Target mean nearest-neighbour distance for HfS2 (CdI2 type) through adjustment of the biaxial strain in the (0001) plane

This section describes a search: at which biaxial strain in the (0001) plane does the mean nearest-neighbour distance of HfS2 (CdI2 type) come to 2.5525 Å, within 0.0020 Å? The calculations were done with PBE+D3(BJ), using GPAW. Keep in mind that calculations can be run only at -1.5, 0, +1.5 and +3 %, so the answer has to be one of these settings.

The search begins at 0 %, with a result of 2.5413 Å. The result so far is too low, and stretching a crystal usually moves its atoms apart. On that basis the search continues with +1.5 %, which returns 2.5528 Å. With this result inside the tolerance, the search is complete. It took two runs in total.